# Mg6ZnCdO8 (P4/mmm): setting the transverse strain by strain along [001] under uniaxial stress

This brief seeks the strain along [001] under uniaxial stress that brings the transverse strain of Mg6ZnCdO8 (P4/mmm) to 0.3 % within 0.1 %, using PBEsol in VASP 6.6.1. The choice of setting is confined to -2, -1, +1 and +2 %.

Starting at -2 % gives 0.6 %. The value so far is too high. Since a crystal that is stretched in one direction usually shrinks across it, the next setting is -1 %, which gives 0.3 %. This is within the tolerance, so the search ends.